Determination of the biaxial strain in the (0001) plane at which Ga4Se3S (P3m1) attains a specified mean nearest-neighbour distance

At what biaxial strain in the (0001) plane does the mean nearest-neighbour distance of Ga4Se3S (P3m1) reach 2.427 Å, within 0.001 Å? Calculations with PBE+D3(BJ) in GPAW are used to answer this. Runs can be performed only at -3.6, -2.4, -1.2 and 0 %.

Starting at −3.6 %, one obtains 2.416 Å.
The search has so far produced a value that is too low. Because stretching a crystal usually moves its atoms apart, it proceeds to −2.4 %, where the result is 2.427 Å.
That result lies within the tolerance, and the search is complete.